The task was to identify, among 12 crystals that contain niobium, a crystal with a mean nearest-neighbour distance of 2.6539 Å ± 0.0300 Å. I calculated candidates one by one using PBEsol in the unnamed plane-wave code. For every candidate, the mean atomic mass was known beforehand. It is listed below.

| candidate | structure | mean atomic mass (u) |
|---|---|---|
| TiNbO4 | P2_1 | 34.1 |
| NbPb2BiO6 | P4/mmm | 81.2 |
| NbWSi2C4 | P3m1 | 47.6 |
| Li4TaNbVBiO12 | R3 | 37.7 |
| HfNb4C5 | R-3m | 61.0 |
| Nb3Si | P4_2/n | 76.7 |
| NbMnC | Pnc2 | 53.3 |
| NbTe | NiAs type | 110.3 |
| Nb2RuMo | P4/mmm | 95.7 |
| NbMo2 | P-3m1 | 94.9 |
| ZrHf2NbSi4 | Pmm2 | 81.7 |
| TiNb2WO8 | Cm | 45.5 |

Earlier results for crystals that contain niobium show that those with a higher mean atomic mass mostly have a larger mean nearest-neighbour distance. I use this to guide the choice.

My first calculation was for NbMo2. It gave 2.7354 Å. Since the value exceeds the target, I took ZrHf2NbSi4, whose mean atomic mass is lower at 81.7 u. The result was 2.6557 Å. This crystal is the one I was looking for.